## A target maximum zone-centre phonon frequency without LO shift sought across crystals that contain germanium

Out of 8 crystals that contain germanium, the search looks for one with a maximum zone-centre phonon frequency without LO shift of 385.9 cm⁻¹ ± 20.0 cm⁻¹. Each candidate is calculated in turn with PET-OMat-S in UPET. Earlier calculations give the following values of mean nearest-neighbour distance for the candidates.

| candidate | mean nearest-neighbour distance (Å) |
|---|---|
| W3Si5Ge (Fmm2) | 2.612 |
| W2SiGeO8 (Cmm2) | 1.888 |
| SiGe4PbN8 (C2/m) | 1.956 |
| SrGeP2 (P3m1) | 2.468 |
| Ti2Ag2SiGe (Pmn2_1) | 2.552 |
| SrHfZn6Ge3 (P-6) | 2.659 |
| NiIrSiGe (Pm) | 2.398 |
| FeCoSiGe (P4mm) | 2.426 |

Earlier results for crystals that contain germanium show that those with a larger mean nearest-neighbour distance mostly have a lower maximum zone-centre phonon frequency without LO shift. This guides the choice of the next candidate.

1. For SiGe4PbN8, the first crystal calculated, the maximum zone-centre phonon frequency without LO shift is 752.4 cm⁻¹.
2. As the result exceeds the target, the next candidate should have a larger mean nearest-neighbour distance. SrGeP2, with 2.468 Å, yields 398.8 cm⁻¹.

With this result the target of 385.9 cm⁻¹ is met within the tolerance, and this crystal is therefore the answer.